**Screening crystals of three elements by band gap**

This search goes through 13 crystals of three elements looking for a band gap of 0.811 eV (tolerance 0.200 eV). Each candidate is calculated on its own, using MS2 in VASP 6.6.1. The structures used here were relaxed with PBEsol first.

The mean atomic mass of each candidate is already known:

| candidate | mean atomic mass (u) |
|---|---|
| TaNbSb2 (Imm2) | 129 |
| Hf3V2N5 (R-3m) | 71 |
| Si3Ge2C3 (Fmm2) | 33 |
| Cu6SeS5 (P3m1) | 52 |
| ScAlN2 (R-3m) | 25 |
| Ga2CdS4 (I-4) | 54 |
| SrFeO3 (cubic perovskite) | 38 |
| ZnCdTe2 (P3m1) | 108 |
| VWC2 (P3m1) | 65 |
| ZrGeO4 (I4_1/a) | 38 |
| Er3AlN (Pm-3m) | 109 |
| HfSiO4 (Cmmm) | 45 |
| BPO4 (C2) | 18 |

Among crystals of three elements, a higher mean atomic mass mostly goes with a smaller band gap in earlier results. We use that to guide the choice.

Starting with ScAlN2: 1.119 eV. Too high, so we chose Si3Ge2C3, with a higher mean atomic mass of 33 u. It gives 0.705 eV. This one fits 0.811 eV within the tolerance, so the search ends here after two runs.